Which of 11 crystals that contain sulfur has a minimum direct gap of 2.803 eV, within 0.090 eV? The minimum direct gap is calculated for one candidate at a time with PBE in SIESTA. The geometries come from an earlier relaxation with PBEsol. For all candidates the mean atomic mass is known in advance.

```
candidate   structure  mean atomic mass (u)
Na2H2SO            Pm                    16
Zn3Hg2SeS4        R3m                    80
MgAl2Se2S2     I4_1md                    43
NaGaS2          I-42d                    39
Mg3PbS4           R3m                    51
ZrCu2PbS4          Pm                    69
AlCdSbS4          I-4                    56
NaS          P6_3/mmc                    28
Na6LiAgS4        C2/m                    32
RbLiS          P4/nmm                    41
TiCdCu2S4       I-42m                    52
```

Among crystals that contain sulfur, those with a higher mean atomic mass mostly have a smaller minimum direct gap. Earlier results show this. The search uses it. The search starts with AlCdSbS4, whose minimum direct gap is 1.496 eV. The result lies below the target. Next is Na6LiAgS4, with a lower mean atomic mass of 32 u. It gives 2.718 eV. This crystal meets the target of 2.803 eV. The search stops here.